Finding the biaxial strain in the (11-20) plane that gives VInC2 (R3m) a chosen band gap

At which biaxial strain in the (11-20) plane does the band gap of VInC2 (R3m) reach 0.594 eV within 0.005 eV? Determined by calculations with PBEsol in VASP. The available settings are limited to 0, +1.5, +3 and +4.5 %.

At 0 %: 0.605 eV. With the value from the extreme setting too high, the search moves inward to +1.5 %, which gives 0.592 eV. That matches 0.594 eV within tolerance, and the search stops here, after two runs.